This section asks one question. What biaxial strain in the (001) plane gives NbVO5 (Cm) an effective electron mass of 1.666 mₑ, within 0.020 mₑ? Runs with PBE in CP2K settle it. The crystal structures had been relaxed with r2SCAN before these calculations. The available settings are -3.6, -2.4, -1.2 and 0 %. No others can be used.

We start at -3.6 %. The result is 1.855 mₑ.

The search started from an extreme setting. That run gave a value that was too high. All remaining settings therefore lie on one side. The next choice was -2.4 %, which gave 1.666 mₑ. The result lies within the tolerance. No further runs are needed.